### Adjustment of biaxial strain in the (001) plane toward a set mean nearest-neighbour distance for HfO2 (P4_2/nmc)

The target was a mean nearest-neighbour distance of 2.080 Å for HfO2 (P4_2/nmc), within 0.002 Å, reached by varying the biaxial strain in the (001) plane. The calculations used PBEsol in VASP 6.6.1. Runs were possible only at 0, +1, +2 and +3 %.

The first run, at +2 %, gave 2.077 Å. The last value came out too low. As stretching a crystal usually moves its atoms apart, the appropriate side was clear, and +3 % produced 2.086 Å. Results for the neighbouring settings +2 % and +3 % fell on either side of 2.080 Å, both outside the tolerance, so no setting was found. Interpolating linearly gave about +2.3 %. The closest run was +2 %, with 2.077 Å.